**Finding the share of P replaced by N that gives Ga4AsP3 (Pmm2) a wanted volume per atom**

Calculations with PBE in SIESTA are used to determine the share of P replaced by N at which the volume per atom of Ga4AsP3 (Pmm2) comes to 16.97 Å³, within a tolerance of 0.40 Å³. For this question we are restricted to runs at 0, 33.3, 66.7 and 100 %.

At 0 %, the initial run gives a value of 21.91 Å³. The first run already used a setting at one end of the available range, and its value came out too high. Only settings on one side of it are therefore left to try, so the search moves on to 66.7 %, which gives 16.85 Å³. With this result inside the tolerance, the search stops, having taken two runs in total. The runs, interpolated, put the setting for exactly 16.97 Å³ at approximately 65.1 %.